Which of 12 crystals with the zinc-blende structure has a lattice parameter a of 6.074 Å, within 0.070 Å? To answer this, the lattice parameter a is calculated for one candidate at a time with revPBE in ABINIT 10.8.3. Listed below is the mean atomic mass of each candidate, known before the search.

| candidate | mean atomic mass (u) |
|---|---|
| GaP | 50.3 |
| InN | 64.4 |
| SiC | 20.0 |
| ZnSe | 72.2 |
| InAs | 94.9 |
| SiSn | 73.4 |
| InSb | 118.3 |
| BP | 20.9 |
| ZnTe | 96.5 |
| AlAs | 51.0 |
| InP | 72.9 |
| NbP | 61.9 |

Earlier results for crystals with the zinc-blende structure show that those with a higher mean atomic mass mostly have a larger lattice parameter a, and this guides the choice.

For the first candidate, InSb, the lattice parameter a comes out as 6.694 Å.

Since the result exceeds the target, the next candidate is InAs, with a lower mean atomic mass of 94.9 u. Its result is 6.243 Å.

A lower mean atomic mass is needed after this high result, and SiSn, at 73.4 u, is calculated next, giving 6.110 Å.

That crystal meets the target of 6.074 Å, and the search stops here.